This workflow searches for the pressure that brings the Fermi velocity of Ga2BiAs (P-4m2) to 9.74 ×10⁵ m/s (tolerance 0.02 ×10⁵ m/s). Each run is an optB86b-vdW calculation in VASP. Only the settings 0, 0.5, 1, 1.5 and 2 GPa are available for runs in this workflow.

At 1.5 GPa, the initial run yields 10.00 ×10⁵ m/s. The result exceeds the target. To establish the direction, a further run is made at 1 GPa, returning 9.91 ×10⁵ m/s.

Drawing a straight line through the two most recent points suggests about 0.06 GPa. The closest setting that can be used is 0 GPa, yielding 9.75 ×10⁵ m/s. That is within the tolerance of the target value, and no further runs are needed.

The table below lists every run described above, in the order in which it was carried out.

```
pressure (GPa)  mean Fermi velocity (×10⁵ m/s)
1.5                                      10.00
1                                         9.91
0                                         9.75
```